For KLiBi2O6 (R32), the pressure is varied until the volume per atom comes to 13.606 Å³, within 0.070 Å³. The calculations use PET-OMAD-S in UPET 0.3.1. Calculations are limited to 0, 3, 6, 9 and 12 GPa.

A first calculation at 3 GPa yields 13.172 Å³.

Value too low. The correction follows from the fact that pressure lowers the volume per atom, so 0 GPa is run next and gives 13.573 Å³.

This is within the tolerance, and the search ends after two runs.